## Tuning the density of ZnS (wurtzite) through the biaxial strain in the (11-20) plane

At which biaxial strain in the (11-20) plane does the density of ZnS (wurtzite) come to 4.18 g/cm³, within 0.01 g/cm³? This is determined here by calculations with Stillinger-Weber, carried out in LAMMPS. Only the settings -3.6, -2.4, -1.2 and 0 % were available for the runs.

The search begins at 0 %, with a result of 4.10 g/cm³. At this point the result is too low. It is known that stretching a crystal usually lowers its density. This points the search toward -2.4 %, where the value is 4.18 g/cm³. The value is close enough to the target, and the search ends after two runs.